## Finding the pressure at which Cu2Se (Pn-3m) reaches a target lattice parameter a

Find the pressure at which Cu2Se (Pn-3m) has a lattice parameter a of 5.105 Å, within 0.005 Å. The runs use PBEsol in the unnamed plane-wave code. We may compute the crystal at 0, 1.5, 3 and 4.5 GPa and at no other setting.

At 0 GPa, the first run gives 5.143 Å. The value is too high. We know that pressure usually shortens the lattice parameters, so 3 GPa is the setting to try, and it yields 5.067 Å.

A straight line through the last two runs reaches the target at about 1.5 GPa. The nearest available setting is 1.5 GPa, which gives 5.103 Å. This is within the tolerance, and the search stops here, after three runs.